For TaNbP2 (Cm), the lattice parameter b should come to 3.318 Å, within 0.003 Å, and the task is to find the pressure that does this. Calculations are made with PET-MAD-S 1.6 in UPET 0.3.1. Runs are possible only at the following settings: 0, 3, 6 and 12 GPa.

The first run, at 0 GPa, gives 3.336 Å.

So far the result is too high. It is known that pressure usually shortens the lattice parameters. That points to 3 GPa as the next setting, and it gives 3.319 Å. The result is within the tolerance, so no further runs are needed. The search took two runs in total.